Using VASP with PBEsol, runs at several values of the biaxial strain in the (100) plane are made until the minimum direct gap of K2GeSnCl6 (Pm) is within 0.006 eV of 2.853 eV. Runs are available only at the following settings: -1.5, -0.75, 0, +0.75 and +1.5 %.

Starting at 0 %, the calculation gives 2.836 eV.
The value is below the target, and a single run cannot tell the direction. A second run at +1.5 % gives 2.786 eV.
The last two runs, joined by a straight line, give an estimate of about -0.51 %. The next run therefore goes to -0.75 %, the nearest available setting, giving 2.864 eV.
Here the search runs out of settings. The result for -0.75 % and the result for 0 % sit on either side of 2.853 eV, but neither is within the tolerance. Of the two, -0.75 % comes closest with 2.864 eV. Joining the two results with a straight line reaches 2.853 eV near -0.46 %.

Here is the full list of runs, kept in the order in which they were made.

```
strain (%)  minimum direct gap (eV)
0                             2.836
1.5                           2.786
-0.75                         2.864
```